Share of Si replaced by Ge as a control on the shear modulus of Si (diamond)

The study seeks the share of Si replaced by Ge at which Si (diamond) has a shear modulus of 68.3 GPa, within 0.7 GPa. We run r2SCAN in GPAW to find it. Runs are available at 0, 25, 62.5, 87.5 and 100 % and at no other setting.

The first run, at 100 %, gives 54.7 GPa. Because the first run sits at an extreme setting and falls short of the target, every remaining candidate lies on one side of it. The next run uses 87.5 % and yields 56.7 GPa. Drawing a straight line through the last two results places the target near 15 %. We take 25 %, the nearest setting we can use, and obtain 65.4 GPa. A straight line through the two latest points meets the target near 4 %. At 0 %, the closest available setting, we obtain 68.2 GPa. The value is close enough to the target, so the search concludes after four runs.